Using PBE+D3(BJ) in VASP, we go through 10 sheets that contain oxygen one at a time, looking for a net spin moment per atom of 0.14 μB within 0.02 μB. Here is the mean nearest-neighbour distance for each candidate, taken from earlier calculations.

```
candidate          form  mean nearest-neighbour distance (Å)
VClO           2 layers                               2.0817
V2WMoO10   single layer                               1.7283
Ca2FeClO3      2 layers                               2.1812
MnC2O6     single layer                               1.3605
V2BrClO2   single layer                               2.1095
VBrO           2 layers                               2.1352
CoSO           2 layers                               2.0250
VOF            2 layers                               1.9647
CrNiO4         2 layers                               1.8983
FeCoO4     single layer                               1.8762
```

Earlier results for sheets that contain oxygen show that those with a larger mean nearest-neighbour distance mostly have a larger net spin moment per atom. We use this to guide the choice.

1. We begin with V2BrClO2, which gives 0.67 μB.
2. The value is too high. Going to a smaller mean nearest-neighbour distance, the next candidate is V2WMoO10 at 1.7283 Å, giving 0.14 μB.

This crystal meets the target, and we stop after two runs.